# Which biaxial strain in the (001) plane gives the target in-plane stress for Sr2TiNbO6 (P4/mmm)

The target was an in-plane stress of -3.57 GPa for Sr2TiNbO6 (P4/mmm), with a tolerance of 0.30 GPa, and the setting to find was the biaxial strain in the (001) plane. All runs used PET-OMat-S in UPET. The calculations could only be run at -1, -0.5, +0.5 and +1 %.

My first run was at -0.5 %. It gave -1.78 GPa. Since more stretching needs more tensile stress and the current value was too high, the next run went to -1 %. That run gave -3.69 GPa. With that run inside the tolerance, the search was complete after two runs. If one interpolates between the runs, -3.57 GPa exactly would fall at about -0.969 %.